# Finding a given refractive index among crystals that contain potassium

The target is a refractive index of 2.02, within 0.02. The candidates are 9 crystals that contain potassium. They are calculated one after the other with PBEsol in VASP 6.6.1.

We start from earlier calculations of the band gap. The table gives it for every candidate.

```
candidate          band gap (eV)
K3AgCl4 (Pm-3m)            1.754
K2MoO4 (spinel)            4.574
K2PdBrCl3 (Amm2)           1.343
K4HCl3 (Pm-3m)             3.729
K2Y2SO3 (Pm)               2.684
Rb2KTaO8 (I-42m)           3.155
K2AgSbCl6 (Fm-3m)          1.072
RbKMg2F6 (Fm-3m)           7.130
K2SnAs2S6 (P-3)            1.197
```

We rely on a trend seen in crystals that contain potassium. There, the refractive index is mostly lower when the band gap is larger. The trend applies only to crystals that contain potassium.

The search begins with K2MoO4. The result is 1.69.

The value falls short. A smaller band gap should help, so K2Y2SO3 (2.684 eV) is next. It gives 2.01.

This crystal meets the target. No further candidates are needed.